Which value of the biaxial strain in the (001) plane gives Nb4AsP3 (C2) the required mean nearest-neighbour distance

The task: find the biaxial strain in the (001) plane at which Nb4AsP3 (C2) has a mean nearest-neighbour distance of 2.5337 Å, give or take 0.0010 Å. Each trial is a SevenNet-0 calculation run in SevenNet 0.13.0. Only the settings -0.8, 0, +0.8 and +1.6 % are open to us, so we work with these.

As a starting point we take +1.6 %, which gives 2.5406 Å. So far the result is too high. Here it helps that stretching a crystal usually moves its atoms apart. Following that, we move to +0.8 %, which gives 2.5391 Å. The last step went the right way but not far enough, so we go further to −0.8 %. This gives 2.5212 Å. Using a linear estimate through the last two points gives about +0.32 %. The nearest setting is 0 %, and there the value is 2.5332 Å. That is within the tolerance of the target, so no further runs are needed.